Here 13 lead-doped crystals that contain phosphorus are searched for a substitution energy of 1.0 eV, within 0.1 eV. MACE-MPA-0 runs in MACE 0.3.16 take them one after another.

Below, the change in volume per atom of each candidate, taken from earlier calculations.

```
candidate    crystal structure                                                               defect  change in volume (%)
TaNb3P4                     C2                                           Pb-doped, cell of 32 atoms                 2.829
GaAlP2                    P3m1                                           Pb-doped, cell of 36 atoms                 2.325
Ga2In3As2P3                R3m                                           Pb-doped, cell of 30 atoms                 1.078
TaNbMo2P4                 Amm2                                           Pb-doped, cell of 24 atoms                 3.887
Al2Ga3InP6                Pmm2                                           Pb-doped, cell of 24 atoms                 3.429
GaB5As3P3                 P3m1                                           Pb-doped, cell of 36 atoms                 2.435
In2SbP                     R3m                                           Pb-doped, cell of 28 atoms                 1.577
AlGaIn4P6                   Cm                                           Pb-doped, cell of 48 atoms                 0.642
Cu6As2P3Br3                 R3                                           Pb-doped, cell of 28 atoms                 2.313
MoP                    WC type                                           Pb-doped, cell of 36 atoms                 2.126
Al3In3AsP5                P3m1                                           Pb-doped, cell of 48 atoms                 0.473
AlIn3P4                  P-42m  Pb-doped, −2.4% biaxial strain in the (001) plane, cell of 32 atoms                 1.984
GaIn2P3                   P3m1                                           Pb-doped, cell of 24 atoms                 1.236
```

For lead-doped crystals that contain phosphorus, a larger change in volume per atom has mostly come with a higher substitution energy in earlier results, and the choice uses this. Pb-doped TaNb3P4 comes first, with a substitution energy of 4.2 eV. To bring the value down, the next candidate has a smaller change in volume per atom: Pb-doped AlGaIn4P6 (0.642 %). It returns 1.3 eV. Above target, so Pb-doped Al3In3AsP5 is chosen for its smaller change in volume per atom of 0.473 %. It yields 1.1 eV. That matches 1.0 eV within the tolerance, so this is the crystal.